Question: at what strain along [001] under uniaxial stress is the Fermi velocity of ZrWC2 (Pmm2) equal to 3.153 ×10⁵ m/s, within 0.007 ×10⁵ m/s? Method: SCAN calculations with GPAW. Before these calculations, the structures had been relaxed with a different method, r2SCAN. Keep in mind that runs can be done at -3, -2, -1 and 0 % and nowhere in between.

At 0 %, the first result is 3.058 ×10⁵ m/s.

The first result, taken at an end of the range, was too low. That leaves settings on one side only, so we go on with -1 %, which yields 3.100 ×10⁵ m/s.

Draw a straight line through the last two results: it hits the target near -2.3 %. The nearest setting we can use is -2 %, and it gives 3.148 ×10⁵ m/s.

This is within the tolerance, so the search stops here.